At which pressure does the volume per atom of LiI (rock salt) reach 26.025 Å³, within 0.200 Å³? We answer this with PBE calculations in VASP. The choice is limited to 0, 1, 2, 3 and 4 GPa. A run at a setting in between is not possible.

Our first calculation is at 0 GPa. It yields 27.233 Å³.

From physics we know that pressure lowers the volume per atom. The current value is too high, so we move to 1 GPa. The result is 26.022 Å³. This meets the target. The search is over after two runs.